Searching films that contain tantalum for a given density of states near the Fermi level

Among 8 films that contain tantalum we look for a crystal whose density of states near the Fermi level is 0.63 states/eV per atom to within 0.01 states/eV per atom. Each candidate is calculated separately with PBE, using the unnamed code.

For each candidate, the table lists the mean nearest-neighbour distance obtained in earlier calculations.

```
candidate,crystal structure,film,mean nearest-neighbour distance (Å)
TaNbRu2(110),P4/mmm,8.7 Å,2.652
Zr3Ta2C5(100),R-3m,8.4 Å,2.142
TaMoCN(11-20),P3m1,4.4 Å,2.102
Ta3Mo2Si10(0001),–,"11 Å, Mo at the surface",2.538
TaWSi2Ge2(100),–,"8 Å, Ge at the surface",2.609
TaW2MoN4(11-20),P3m1,5.8 Å,2.072
TaNb2CN2(010),Imm2,4.4 Å,2.136
TiTaAl4(010),Amm2,3.9 Å,2.752
```

For films that contain tantalum, earlier results indicate that a larger mean nearest-neighbour distance mostly goes with a higher density of states near the Fermi level. The search uses this relation.

The first candidate is Ta3Mo2Si10(0001). Its density of states near the Fermi level comes out as 0.57 states/eV per atom. Since the value falls short of the target, we turn to a crystal with a larger mean nearest-neighbour distance, TaNbRu2(110) (2.652 Å). Its result is 0.96 states/eV per atom. Linear estimate from the last two results: the target should lie at a mean nearest-neighbour distance near 2.556 Å. The closest remaining candidate is TaWSi2Ge2(100), with 2.609 Å. Its result is 0.68 states/eV per atom. The search ends here without a result. According to the results so far and the rule that guided the search, the mean nearest-neighbour distance of the wanted crystal should lie in the interval from 2.538 Å to 2.609 Å. No untried candidate has a mean nearest-neighbour distance in that interval. The closest value, 0.68 states/eV per atom, belongs to TaWSi2Ge2(100).